Search over strain along [0001] under uniaxial stress for a target volume per atom in Mg2Zn3O5 (R3m)

The task is to find the strain along [0001] under uniaxial stress at which the volume per atom of Mg2Zn3O5 (R3m) reaches 12.190 Å³, within 0.009 Å³, using SevenNet-0 calculations in SevenNet 0.13.0. Only the settings -3, -2, -1 and 0 % were available for the runs.

A first run is made at 0 % and gives 12.360 Å³.

With the value too high, the choice of the next setting follows from the fact that stretching a crystal usually gives it more volume. It is -1 %, with a result of 12.303 Å³.

According to a straight line through the two latest runs, the target should be met near -3.0 %. The nearest setting, -3 %, gives 12.189 Å³.

That result lies close enough to 12.190 Å³, so no further run is needed.